Using rigid-ion Morse in LAMMPS, we search for the biaxial strain in the (0001) plane at which the density of BaSr2Ti3O9 (P-3m1) equals 5.20 g/cm³, give or take 0.01 g/cm³. Calculations are available only at 0, +0.8, +1.6 and +2.4 %, so the answer has to be one of these settings.

The search opens with a run at 0 %, which gives 5.39 g/cm³. With the value too high, the relevant fact is that stretching a crystal usually lowers its density. Accordingly the next run uses +0.8 %, giving 5.32 g/cm³. The linear estimate from the last two runs is about +2.17 %. The nearest setting we can use is +2.4 %, giving 5.20 g/cm³. We have thus reached 5.20 g/cm³ within the tolerance, and the search finishes here.